# A search for a given band gap among crystals that contain tellurium

We search 12 crystals that contain tellurium for a band gap of 1.00 eV, within 0.08 eV, using PBEsol calculations in GPAW, one candidate after another.

Before starting, look at the volume per atom of the candidates, which earlier calculations provide:

| candidate | volume per atom (Å³) |
|---|---|
| Cd4Pb2Te3Se3 (P3m1) | 34.1 |
| Ge4TeSe2S (C2/m) | 21.8 |
| In2Ag2Te3Se (C2) | 31.3 |
| SnTe2 (Fd-3m) | 30.2 |
| HgTe (P3_221) | 29.8 |
| Mg4Te3Se (P-4m2) | 31.4 |
| Sn4TeSe2S (C2/m) | 26.6 |
| Zn2HgTe3 (P3m1) | 29.9 |
| Cs3AuTe (P6_3/mmc) | 60.6 |
| CuAuTe (Cmcm) | 21.9 |
| Pb4TeSeS2 (Pm) | 28.8 |
| Pt3TeSe3S2 (R3) | 20.0 |

Earlier results for crystals that contain tellurium show that those with a larger volume per atom mostly have a larger band gap, and this guides the choice.

We start with SnTe2. Its band gap comes out as 0.00 eV. Too low. A larger volume per atom is needed, so Cd4Pb2Te3Se3 (34.1 Å³) is next, giving 0.42 eV. With the value below the target, Cs3AuTe is chosen for its larger volume per atom of 60.6 Å³. It yields 1.98 eV. The search ends here with no crystal found. The results and the guiding rule indicate that reaching the target of 1.00 eV would need a volume per atom between 34.1 Å³ and 60.6 Å³. None of the remaining candidates has a volume per atom in that interval. Closest was Cd4Pb2Te3Se3, at 0.42 eV.